Question: for which pressure is the lattice parameter a of Al5AuW2 (P4/mmm) equal to 3.823 Å, within 0.005 Å? I settle it with calculations at the PBE level in VASP. For the calculations, I am limited to 0, 5, 10 and 15 GPa.

The first run, at 0 GPa, gives 3.891 Å.

So far the value is too high. From physics, pressure usually shortens the lattice parameters. I therefore continue with 10 GPa, and the result is 3.823 Å.

The result lies within the tolerance, and I end the search.